We search 13 films that contain silicon for an ionisation energy of 5.254 eV, within 0.100 eV, running r2SCAN in the unnamed plane-wave code for one candidate at a time.

We start from the band gap of each candidate, known from earlier calculations:

```
candidate	crystal structure	film	band gap (eV)
SiS2(110)	I-42d	9.7 Å	2.800
Si3Ge2(001)	C2/m	5.4 Å, H-capped	2.425
Ti2Pt2SiGe(11-20)	R3m	10.4 Å	0.211
Si3Ge2SnC2(11-20)	P3m1	7.2 Å	0.479
Ag2SiSe3(100)	Cmc2_1	6.0 Å	1.869
HfSiC2(11-20)	R3m	9.8 Å	1.016
Si2Ge3C(100)	Imm2	3.6 Å	1.010
SiO2(110)	rutile	6.0 Å	5.079
MgSiN2(11-20)	P3m1	7.7 Å	2.134
Mg2Si(311)	antifluorite	22.9 Å	0.222
Si2GeSn(11-20)	P3m1	4.1 Å, H-capped	3.081
Zn2SiO4(010)	Pbam	9.4 Å	2.628
SiC2(11-20)	P3m1	5.9 Å	0.563
```

The choice is guided by earlier results for films that contain silicon, where a larger band gap mostly went along with a higher ionisation energy. The first candidate is Si3Ge2SnC2(11-20), with an ionisation energy of 4.957 eV. Because the result is too low, Si2Ge3C(100) is calculated next. Its band gap of 1.010 eV is larger, and it yields 5.208 eV. The value is within the tolerance, so the search ends with this crystal after two runs.